**Finding a given defect formation energy among point defects in crystals that contain tin**

Which of 8 point defects in crystals that contain tin comes to a defect formation energy of 0.59 eV, give or take 0.09 eV? To find out, PET-MAD-S 1.6 calculations in UPET are run for one candidate at a time. The following table gives, for each candidate, the maximum shift of a host atom obtained in earlier calculations.

```
candidate    crystal structure                                       defect  max. shift of a host atom (Å)
Cu2HgSnSe4               I-42m            Se interstitial, cell of 33 atoms                          1.288
SiGeSn2                  P-4m2          Si-on-Ge antisite, cell of 32 atoms                          0.037
Ag6SnSb                   Pmm2   Ag vacancy (site 1 of 4), cell of 31 atoms                          0.077
MgSn2Pb2Se5               Imm2   Sn vacancy (site 2 of 2), cell of 29 atoms                          0.269
Si14GeSn                 P-42m   Si vacancy (site 3 of 5), cell of 31 atoms                          0.861
SiSn                        Cm   Sn vacancy (site 4 of 4), cell of 31 atoms                          2.244
YNbNi2Sn2                  R3m                 Nb vacancy, cell of 23 atoms                          1.716
Ge5Sn3                    P3m1  Sn vacancy (next to 4 Sn), cell of 31 atoms                          0.546
```

Within point defects in crystals that contain tin, previous results suggest that a larger maximum shift of a host atom usually comes with a higher defect formation energy, so the maximum shift of a host atom serves as a guide.

The search opens with the Se interstitial in Cu2HgSnSe4, for which the result is 1.69 eV. Since the result lies above the target, the next candidate should have a smaller maximum shift of a host atom. The crystal the Sn vacancy in MgSn2Pb2Se5, with 0.269 Å, gives 0.61 eV. The value is close enough to the target of 0.59 eV, so the search ends with this crystal.